**Finding the biaxial strain in the (11-20) plane that gives Ta2W3CN4 (P-6m2) the wanted strain normal to the plane**

The question here is what biaxial strain in the (11-20) plane brings the strain normal to the plane of Ta2W3CN4 (P-6m2) to 0.658 %, to within 0.100 %. Calculations with PBEsol in VASP 6.6.1 answer it. The settings we could run are -2, -1, +1 and +2 %. Nothing in between was computed.

Starting at +2 % gives -1.169 %. The value so far is too low. Since a crystal that is stretched in a plane usually gets thinner across it, the next run goes to +1 %, which gives -0.607 %. The last two runs, joined by a straight line, hit the target at roughly -1.3 %. -1 % is the nearest setting I can use, and it gives 0.692 %. Close enough to the target of 0.658 %. Done after three runs.